Searching films with (110) faces for a given ionisation energy

This section looks for one among 15 films with (110) faces with an ionisation energy of 5.703 eV, within 0.070 eV. Candidates are calculated one at a time with HSE06+D3(BJ) in VASP. The geometry of each crystal was relaxed beforehand, using PBEsol.

Below, the band gap of each candidate is given. All values stem from earlier calculations.

```
candidate      crystal structure                     film  band gap (eV)
Zn5S3O2(110)                   –   10 Å, O at the surface            2.5
CuI(110)             zinc blende                    6.3 Å            2.0
SiC(110)             zinc blende         12.3 Å, H-capped            2.7
Zn5Se2S3(110)                  –  10 Å, Se at the surface            3.3
SrTe(110)              rock salt                    9.4 Å            2.5
LiCl(110)              rock salt                    3.6 Å            6.5
AlSb(110)            zinc blende                    8.7 Å            1.3
LiAsSe2(110)                C2/m                   10.9 Å            0.9
CdGeAs2(110)               I-42d                    6.3 Å            0.9
GaCuSe2(110)               I-42d                    7.9 Å            2.2
InAs(110)            zinc blende                   10.8 Å            1.3
SnC(110)             zinc blende          8.9 Å, H-capped            2.6
ZnS(110)                       –   10 Å, S at the surface            3.7
InSb(110)            zinc blende                    9.2 Å            1.4
BAs(110)                       –  14 Å, As at the surface            1.0
```

Earlier work on films with (110) faces gives a rule. A larger band gap mostly means a higher ionisation energy. The search follows this rule.

First, GaCuSe2(110) is calculated. The result is 5.833 eV. The result is too high. The next candidate is CuI(110), with a smaller band gap of 2.0 eV. It gives 5.748 eV. This crystal fits. Two runs were made in all.